Out of 16 films that contain niobium, we want one whose density of states near the Fermi level comes to 0.41 states/eV per atom, with a tolerance of 0.02 states/eV per atom. The density of states near the Fermi level is computed with PBEsol in the unnamed code, one candidate after another.

For each candidate, the mean nearest-neighbour distance is known from previous calculations:

```
candidate,crystal structure,film,mean nearest-neighbour distance (Å)
Nb2Cr2CN(010),P2_1/m,9.1 Å,2.014
NbWCN(11-20),P3m1,7.3 Å,2.101
Nb5CN4(110),I4/m,19.7 Å,2.124
NbAl3(100),I4/mmm,5.8 Å,2.693
NbPSe(001),Immm,6.2 Å,2.486
Nb2Al3Ni(10-10),P6_3/mmc,4.4 Å,2.491
MgNbPt2(110),P4/mmm,4.0 Å,2.691
NbVO4(010),P2_1/c,7.1 Å,1.882
HfTi2NbN4(010),C2/m,7.6 Å,2.041
NbW2CN2(100),C2,6.1 Å,2.072
Ti3NbCN3(010),Cm,7.5 Å,2.029
NbGe2(11-20),P6_222,5.8 Å,2.619
TiNbAl2Ru4(11-20),R-3m,8.6 Å,2.551
Ta2Nb3CN4(110),I4/mmm,8.8 Å,2.146
Nb7Ru(100),I4/mmm,4.6 Å,2.628
Zr3NbC2N2(11-20),R-3m,6.4 Å,2.141
```

The choice is guided by what earlier results show for films that contain niobium: where the mean nearest-neighbour distance is larger, the density of states near the Fermi level is mostly higher as well. The first candidate is NbPSe(001), and its density of states near the Fermi level comes out as 0.53 states/eV per atom. That is too high, so we move to a crystal with a smaller mean nearest-neighbour distance: Zr3NbC2N2(11-20), at 2.141 Å. It gives 0.42 states/eV per atom. This crystal meets the target of 0.41 states/eV per atom within the tolerance, so we stop after two runs.